Our target is a volume per atom of 11.369 Å³ for Cu (fcc), within 0.040 Å³. We vary the share of Cu replaced by Co and calculate each setting with PBEsol in GPAW. The answer has to come from a fixed set of settings, because runs are possible only at 0, 25, 50, 75 and 100 %.

We start with 25 % and obtain 11.203 Å³.

The result is below the target. To find the direction, we run at 50 % as well, and obtain 10.992 Å³.

A straight line through the last two runs reaches the target at about 5 %. The nearest available setting is 0 %, which gives 11.394 Å³.

We are now within the tolerance, so no further run is needed. The search takes three runs in total.